To find the strain along [010] under uniaxial stress at which the volume per atom of Ga4SbAs2P (Amm2) is 23.775 Å³, within 0.030 Å³, I ran a series of calculations with PET-MAD-S 1.6 in UPET 0.3.1. Bear in mind that the calculations can be set up at -2, -1, 0, +1 and +2 % and at no other settings.

At 0 %, the first calculation came out at 23.642 Å³. The value so far was too low, and since stretching a crystal usually gives it more volume, the next setting had to lie on the side that corrects this. I chose +1 %, which gave 23.774 Å³. Since this lies within the tolerance, the search was complete after two runs.